At which pressure does the density of CO2 (Pnma) reach 1.96 g/cm³, within 0.02 g/cm³? We answer this with HSE06+D3 calculations in VASP. Only the settings 0, 1, 2 and 3 GPa are available, so the search is limited to these values.

First setting: 0 GPa. Result: 1.59 g/cm³. The current value is too low. From physics, pressure raises the density. That points us to 1 GPa, and the run gives 1.76 g/cm³. A straight line through the last two runs reaches the target at about 2.2 GPa. The nearest available setting is 2 GPa, which gives 1.88 g/cm³. From the last two runs, a linear estimate points to 2.7 GPa. Rounding to the nearest available setting, we run at 3 GPa and obtain 1.97 g/cm³. That is within the tolerance, and the search ends after four runs.